For TiC (rock salt), the share of Ti replaced by Nb is sought at which the density comes to 7.2 g/cm³, within 0.1 g/cm³. Each run is a calculation with PBEsol in the unnamed plane-wave code. The set of settings at which calculations were possible is limited to 0, 25, 50, 75 and 100 %.

Calculated at 100 %, the value is 7.9 g/cm³.

A value that is too high at an extreme setting leaves only one direction open. Accordingly, 75 % was examined next, and it gave 7.2 g/cm³.

Since this agrees with the target of 7.2 g/cm³ to within the tolerance, the search concludes after two runs.